### Searching crystals of three elements for a chosen volume per atom

Among 11 crystals of three elements, we search for one whose volume per atom equals 38.0 Å³ to within 0.8 Å³. Each candidate is calculated in turn with PBE in ABINIT. We start from the mean atomic mass of the candidates, which is known and listed here.

| candidate | structure | mean atomic mass (u) |
|---|---|---|
| GaIn2As3 | I-4m2 | 87.35 |
| GaIn2N3 | I-4m2 | 56.90 |
| Rb2TeCl6 | Fm-3m | 56.80 |
| GePbO4 | Cmmm | 57.30 |
| HfTiO4 | I4_1md | 48.39 |
| Rb2HgF4 | I4/mmm | 63.93 |
| BaRh2B2 | I4/mmm | 72.95 |
| ZnPbTe2 | P-4m2 | 131.94 |
| Sc3GaN4 | Pm | 32.58 |
| Ru4Si3Sn | R3 | 75.91 |
| ScIn3O6 | R3 | 48.54 |

Earlier results give a useful pointer here: among crystals of three elements, those with a higher mean atomic mass tend, in most cases, to have a larger volume per atom as well. We begin with Ru4Si3Sn, for which the calculation gives 14.4 Å³. That falls short of the target, which points to a higher mean atomic mass. The next candidate is ZnPbTe2 (131.94 u), and it yields 38.2 Å³. Since this result falls within the tolerance, this is the crystal that was sought, found after two runs.